This search varies the biaxial strain in the (0001) plane for AlGa3As3P (R3m). The target is a density of 4.482 g/cm³, give or take 0.010 g/cm³. The calculations use PBEsol in VASP 6.6.1. Runs are possible only at -1, 0, +1 and +2 %.

A run at 0 % comes first. It gives 4.625 g/cm³. So far the result is too high. Since stretching a crystal usually lowers its density, the next run uses +2 %. The result is 4.487 g/cm³. This is close enough to the target of 4.482 g/cm³. The search is complete.